Finding a wanted effective electron mass among crystals of three elements

My question here is which of 12 crystals of three elements reaches an effective electron mass of 0.53 mₑ, with a tolerance of 0.06 mₑ. I answered it by calculating candidates one after another with mBJ in VASP 6.6.1. I did not relax the structures with the method used for the properties but beforehand, with PBE. For each candidate I already have the band gap from previous calculations, which the following table lists.

| candidate | band gap (eV) |
|---|---|
| MgSnN2 (P3m1) | 0.60 |
| SnSiO4 (P2_1) | 4.53 |
| Li3NO4 (Pnma) | 7.94 |
| Cd2SO4 (P2/c) | 2.85 |
| AgPS3 (C2/m) | 1.96 |
| CsAu3S2 (P-3m1) | 3.02 |
| Zn3Cd4Te7 (Imm2) | 1.79 |
| Ga3InO6 (R3) | 3.87 |
| LiAg3I4 (C2/m) | 2.41 |
| Hf3Ge3N8 (Imm2) | 1.76 |
| KNbS3 (R3m) | 0.81 |
| Zn2TeSe (P3m1) | 1.71 |

Among crystals of three elements, a larger band gap has mostly gone together with a larger effective electron mass in earlier results, and I let this guide my choice.

A first calculation, for Cd2SO4, gives 0.46 mₑ.

The result is below the target. Moving to a larger band gap, I took CsAu3S2, at 3.02 eV, which gives 0.50 mₑ.

I stop here, since this crystal meets the target of 0.53 mₑ.